At which biaxial strain in the (100) plane does the mean nearest-neighbour distance of Cu3PTe4 (I-42m) come to 2.533 Å, to within 0.001 Å? This is answered here by PBEsol calculations using VASP. No settings other than -2, -1, 0, +1 and +2 % are available for runs.

The initial run is carried out at -1 % and gives 2.514 Å. The current value being too low, the next setting is taken on the side indicated by the fact that stretching a crystal usually moves its atoms apart. At +1 %, 2.526 Å is found. From a straight line through the two latest points, the target is expected at about +2.2 %. A run at +2 %, the nearest possible setting, gives 2.533 Å. The result agrees with the target, 2.533 Å, to within the tolerance. The search is therefore stopped.